**Which of the crystals of three elements has the wanted mean nearest-neighbour distance**

Among 10 crystals of three elements, we look for one whose mean nearest-neighbour distance is 2.582 Å, allowing 0.020 Å. Each candidate's mean nearest-neighbour distance is calculated in turn using PBEsol in Quantum ESPRESSO. For each candidate, the mean atomic mass is known in advance, as the following table shows.

\begin{tabular}{lrr}
\hline
candidate & structure & mean atomic mass (u) \\
\hline
HfGeN2 & P4/mmm & 69.8 \\
CuSbS2 & P3m1 & 62.4 \\
ZrNbSi2 & Pmc2\_1 & 60.1 \\
Hf3Ta2N5 & C2/m & 96.7 \\
TaNb4P5 & C2/m & 70.7 \\
V2ReW & Heusler & 118.0 \\
ZnHg2Te3 & I-4m2 & 141.6 \\
Sc3GaN4 & P-6m2 & 32.6 \\
ZnBe3O4 & Pm & 19.6 \\
In2PN & R-3m & 68.7 \\
\hline
\end{tabular}

Within crystals of three elements, those with a higher mean atomic mass have in earlier results mostly shown a larger mean nearest-neighbour distance, so the mean atomic mass serves as a guide when choosing among the candidates.

ZnHg2Te3 is calculated first, and its mean nearest-neighbour distance is 2.735 Å.

That is too high, so the next candidate should have a lower mean atomic mass: Hf3Ta2N5, with 96.7 u, which gives 2.203 Å.

On a straight line through the last two points, the target corresponds to a mean atomic mass of about 128.7 u. We therefore take V2ReW, whose mean atomic mass of 118.0 u is the closest left, and obtain 2.619 Å.

After three runs, the search stops without finding the crystal it was meant to find. The rule behind the search and the values obtained so far place the wanted mean atomic mass between 96.7 u and 118.0 u, but no remaining candidate has a mean atomic mass in that range. Of the crystals computed, V2ReW came closest, with 2.619 Å.